### Which of the crystals that contain arsenic meets a set band gap

This search looked for a band gap of 1.65 eV, within 0.06 eV, among 12 crystals that contain arsenic. The band gap was computed candidate by candidate with mBJ in VASP 6.6.1. All structures were taken from prior relaxations with HSE06.

Known values of the mean atomic mass for the candidates were as follows.

```
candidate     structure  mean atomic mass (u)
Cd2Sn2AsP3           C2                    79
BAs            wurtzite                    43
B4AsP3               Cm                    26
B2AsP                Cm                    32
B4As3P               Cm                    37
Sc6AsN5            P31m                    35
Cd2Ge2AsP3           C2                    67
Na3AsSe4          I-43m                    57
Al4Sb2AsP            Cm                    57
BAs         zinc blende                    43
LuScAs2O8         I-4m2                    41
B2SbAs            P-4m2                    55
```

Earlier data on crystals that contain arsenic linked a higher mean atomic mass with a smaller band gap in most cases. This relation, limited to crystals that contain arsenic, directed the search.

The search began with Cd2Ge2AsP3, which gave 1.44 eV. Too low. A lower mean atomic mass was sought, and Na3AsSe4, at 57 u, gave 1.57 eV. A straight line through the two latest results set the target near a mean atomic mass of 51 u, so B2SbAs, at 55 u, was calculated next. It gave 0.98 eV. The result for B2SbAs moved away from the target, against the rule of thumb, so the mean atomic mass was not all that counted. The search continued. Since the value fell short of the target, BAs (wurtzite) was chosen for its lower mean atomic mass of 43 u. Its result was 1.70 eV. It matched 1.65 eV within the tolerance, which identified it as the crystal looked for. The search took four runs.